Which of 11 crystals of four elements has an elastic constant C33 of 99 GPa, within 5 GPa? We calculate the elastic constant C33 for one candidate at a time, with MACE-MPA-0+D3(BJ) in MACE 0.3.16. Here is the volume per atom of each candidate, as known from earlier calculations.

| candidate | structure | volume per atom (Å³) |
|---|---|---|
| CaTi3Pb2O9 | P4mm | 12.398 |
| Ga5SbAs2P2 | R3m | 22.804 |
| Al4As3PO16 | I-4 | 16.248 |
| Zr2TiSiO8 | I-4 | 10.559 |
| Mg2Zn3HgS6 | P3m1 | 21.484 |
| Al8Te3Se3S2 | P3m1 | 26.040 |
| CsRbPb2Cl6 | P4/mmm | 36.412 |
| Al2HgSiO6 | P-3m1 | 11.038 |
| MgCd4Te2Se3 | R3m | 30.826 |
| ZrTiSe2S2 | P3m1 | 21.580 |
| GePbCO | P3m1 | 15.742 |

Earlier results for crystals of four elements show that those with a larger volume per atom mostly have a lower elastic constant C33. We use this to guide the choice. Candidate one is CaTi3Pb2O9. The calculation gives 68 GPa. This is too low. So we pick a crystal with a smaller volume per atom: Zr2TiSiO8, with 10.559 Å³. It gives 290 GPa. The linear estimate gives a volume per atom of about 12.141 Å³. Of the crystals left, Al2HgSiO6 lies nearest, at 11.038 Å³. We get 101 GPa. This crystal meets the target. No further calculation is needed.